Screening of crystals that contain indium for band gap

The search seeks, among 8 crystals that contain indium, one with a band gap of 0.36 eV to within 0.02 eV, calculating each candidate in turn with HSE06+D4 in the unnamed plane-wave code. Structural relaxation preceded the calculations and was done with r2SCAN. Each candidate's mean atomic mass, known in advance, is given below.

| candidate | structure | mean atomic mass (u) |
|---|---|---|
| In6Sb3AsP2 | Pmm2 | 99.3 |
| K3In3Bi2 | P-6m2 | 110.0 |
| In3Sb2P | Pmm2 | 103.2 |
| In3SbAsP | Pmm2 | 95.4 |
| In2Se3 | Pnma | 93.3 |
| In3As2P | Pmm2 | 87.5 |
| In6SbAs3P2 | Pm | 91.4 |
| Ga2In3As5 | R3m | 85.9 |

The choice is guided by earlier results for crystals that contain indium, in which the band gap is mostly smaller where the mean atomic mass is higher.

For In3Sb2P, the first candidate, the band gap comes out as 0.15 eV.

To raise the result, In6Sb3AsP2, with a lower mean atomic mass of 99.3 u, is calculated next: 0.25 eV.

From the last two results, a linear estimate gives a mean atomic mass of about 95.0 u. The closest candidate left is In3SbAsP (95.4 u), which gives 0.37 eV.

This crystal is therefore the one sought, and the search ends.